### Tuning the mean nearest-neighbour distance of Ba2ScNbO6 (Fm-3m) by biaxial strain in the (001) plane

For Ba2ScNbO6 (Fm-3m) we search for the biaxial strain in the (001) plane that gives a mean nearest-neighbour distance of 2.188 Å within 0.001 Å. Each run is a PBEsol calculation in VASP 6.6.1. Only -1.6, -0.8, 0, +0.8 and +1.6 % are available as settings for a run.

The first run, at 0 %, gives 2.184 Å. The value so far is too low. Since stretching a crystal usually moves its atoms apart, the next setting to try is +0.8 %, which gives 2.186 Å. The linear estimate from the two latest results is about +1.60 %. At +1.6 %, the nearest available setting, the result is 2.189 Å. That meets the target of 2.188 Å within the tolerance, so no further runs are needed.